Finding the share of Se replaced by S that gives ZnCd2TeSe2 (Cm) a target density

The goal is a density of 5.08 g/cm³, within 0.02 g/cm³, for ZnCd2TeSe2 (Cm), and the setting we vary is the share of Se replaced by S. All runs use PET-MAD-S 1.6 in UPET. The calculations can only be carried out at 0, 37.5, 62.5, 87.5 and 100 %, so the answer has to come from among these settings.

A first run at 37.5 % comes out at 5.39 g/cm³. Because the result is too high and the trend is not yet known, a second calculation follows at 87.5 %, with 5.15 g/cm³. The change was in the right direction but not large enough, so the next run at 100 % goes further and gives 5.08 g/cm³. This lies within the tolerance of the target, so the search ends here, after three runs.